We look for the biaxial strain in the (10-10) plane that brings the minimum direct gap of GaN (wurtzite) to 2.41 eV, with a tolerance of 0.01 eV. Each run uses r2SCAN in VASP 6.6.1. You can run the calculation only at -2, -1, 0, +1 and +2 %.

The search begins at 0 %, which gives 2.30 eV. The value is below the target. A single run gives no direction, so you try −1 % next and get 2.37 eV. A straight line through the two latest points meets the target at roughly −1.6 %. At −2 %, the nearest setting, the result is 2.43 eV. The target of 2.41 eV lies between the results for −2 % and −1 %, which are neighbours among the available settings. Neither result falls within the tolerance, so the search ends without a match. The closest is −2 % with 2.43 eV, and linear interpolation puts the target at about −1.7 %.